**Matching a chosen electron affinity within a set of sheets that contain sulfur**

We calculate the electron affinity of 11 sheets that contain sulfur with PBEsol in PySCF, one candidate at a time, until one comes within 0.06 eV of 4.15 eV. The structures used here were relaxed beforehand with PBE. The table below lists the band gap of each candidate, taken from earlier calculations.

```
candidate,band gap (eV)
Si4SeS7,3.031
Ga4Te2SeS,1.220
In4Te2SeS,1.163
GeS2,1.306
HfSnS4,0.270
InS,1.554
SiS2,3.285
GaIn3Te2SeS,1.171
Mo3Se2S4,1.603
Mo3Se4S2,1.526
Si2Se3S,2.695
```

Previous results for sheets that contain sulfur show electron affinity mostly decreasing as band gap increases, so the candidates are chosen with that in mind.

We start with HfSnS4, which gives 6.63 eV. That is too high, so we move to a crystal with a larger band gap: Si2Se3S, at 2.695 eV. It gives 3.16 eV. Since we fell short, the next choice is Mo3Se2S4, with a smaller band gap of 1.603 eV. Its result is 4.14 eV. The result lies within the tolerance, which makes this crystal the answer.